### Controlling the mean nearest-neighbour distance of Al3Sb2As (Imm2) through the biaxial strain in the (001) plane

The question is at which biaxial strain in the (001) plane the mean nearest-neighbour distance of Al3Sb2As (Imm2) reaches 2.561 Å, within 0.001 Å. Calculations with PET-OMat-S in UPET provide the answer. Only the settings 0, +0.8, +1.6 and +2.4 % can be examined, as the runs are restricted to these values.

The first calculation, at +1.6 %, gives 2.575 Å. Because stretching a crystal usually moves its atoms apart, a result that is too high points to the side of the range where +0.8 % lies, and the run at that setting gave 2.568 Å. From the last two runs, a linear estimate puts the target at roughly 0.00 %. The closest setting that can be used is 0 %, where the value is 2.561 Å. That result falls within the tolerance, which brought the search to an end.